### Search among crystals that contain arsenic for a given Debye temperature

The task is to find, among 12 crystals that contain arsenic, one with a Debye temperature of 474 K to within 10 K. Candidates are calculated one by one with PET-OMAD-S in UPET. The volume per atom of each candidate is known from earlier calculations and is listed below.

```
candidate      structure  volume per atom (Å³)
Al2SbAs            P-4m2                 25.90
Ga2InAs3            Imm2                 24.46
GaMo6As             Pm-3                 14.78
LiCdAs      half-Heusler                 20.19
ZnSiSbAs      I2_12_12_1                 24.14
NiAs2               Pa-3                 15.59
Al6SbAsP4           C222                 22.12
B3SbAs2            I-4m2                 14.95
V6SiAs              Pm-3                 12.65
Ga6SbAs2P3            C2                 22.20
Ga4SbAs2P          I-42m                 23.27
InAs            wurtzite                 28.27
```

Earlier results for crystals that contain arsenic show that those with a larger volume per atom mostly have a lower Debye temperature. This guides the choice of candidate.

The first calculation, for ZnSiSbAs, yields 302 K. With the result below the target, NiAs2 follows, having a volume per atom of 15.59 Å³, which is smaller. Its result is 358 K. The value lies below the target, so V6SiAs, whose volume per atom of 12.65 Å³ is smaller, is calculated next, giving 538 K. Drawing a straight line through the two latest results gives a volume per atom of roughly 13.70 Å³. GaMo6As, with 14.78 Å³, is nearest among those remaining and returns 473 K. As the value meets the target of 474 K within the tolerance, the search ends with this crystal.